The task is to find the pressure at which the heat capacity at 300 K of BaO (rock salt) reaches 23.87 J/(K·mol of atoms), within 0.04 J/(K·mol of atoms). Each run is a PET-OMAD-S calculation in UPET. Calculations can be performed at 0, 1.5, 3 and 6 GPa only.

The first run, at 0 GPa, gives 24.37 J/(K·mol of atoms). With the first run at an end of the range and its value too high, only one direction is left to explore. The workflow continues with 1.5 GPa: 24.07 J/(K·mol of atoms). From the last two runs, a linear estimate places the target at about 2.5 GPa. At 3 GPa, the nearest setting available, the result is 23.89 J/(K·mol of atoms). The target is met at 3 GPa, with 23.89 J/(K·mol of atoms). This took three runs.